**Search over pressure for a target Fermi velocity in NbMoN2 (P3m1)**

At what pressure does the Fermi velocity of NbMoN2 (P3m1) come to 3.012 ×10⁵ m/s, within 0.005 ×10⁵ m/s? To answer this, we ran calculations with PBE in VASP 6.6.1 at a sequence of settings. Only the settings 0, 2, 4 and 8 GPa were available for runs, and no values between them have been computed.

The first run, at 0 GPa, gave 3.119 ×10⁵ m/s. Since the first result was too high and had come from a setting at the edge of the range, every remaining candidate lay on a single side of it. The search moved to 2 GPa, and this run gave 3.093 ×10⁵ m/s. Following a straight line through the previous two results, we expected to meet the target at about 8.2 GPa. The closest available setting, 8 GPa, gave 3.012 ×10⁵ m/s. That is close enough to the target of 3.012 ×10⁵ m/s, and no further runs were needed.